Target: a formation energy of −1.571 eV/atom within 0.090 eV/atom, among 12 crystals of space group P-1. Each candidate is calculated in turn with PBE in GPAW 26.7.0. Known mean nearest-neighbour distances of the candidates, taken from earlier calculations, are listed below.

```
candidate   mean nearest-neighbour distance (Å)
AgSnF6                                     2.01
Hf2SiGeO8                                  1.88
BiSbAs2O10                                 1.80
CoCuAs4                                    2.36
SiGeSn2O8                                  1.88
CsSb2S4                                    2.55
ZnCdPt2F12                                 1.98
AgSiF6                                     1.77
HfSi2GeO8                                  1.83
AgGeF6                                     1.87
AgPbF6                                     2.09
AlCu                                       2.47
```

The search is guided by earlier results for crystals of space group P-1: where the mean nearest-neighbour distance is larger, the formation energy is mostly higher as well. Starting with AgSiF6: formation energy −2.283 eV/atom. Below the target, so a larger mean nearest-neighbour distance is tried next. AgSnF6, at 2.01 Å, gives −1.927 eV/atom. Since the target is undershot, the next candidate is CoCuAs4, whose mean nearest-neighbour distance is larger at 2.36 Å, and it returns −0.067 eV/atom. Linear estimate for mean nearest-neighbour distance: about 2.08 Å. Next AgPbF6, the nearest remaining at 2.09 Å: −1.592 eV/atom. Match found after four runs: this crystal meets −1.571 eV/atom within tolerance.